This search asks which biaxial strain in the (001) plane gives W (bcc) a volume per atom of 15.7 Å³, with a tolerance of 0.1 Å³. The answer comes from a series of calculations with PBE in CP2K. Only -3, -1.5, 0, +1.5 and +3 % are available as settings for the runs, and any answer must be chosen from among them.

The first run is made at 0 % and gives a value of 16.0 Å³.

Because the current value is too high, we need to push it the other way. Here a basic physical fact helps: stretching a crystal usually gives it more volume. Following it, we choose -1.5 % and obtain 15.7 Å³. The result lies within the tolerance, which means the search is finished. Reaching 15.7 Å³ took two runs.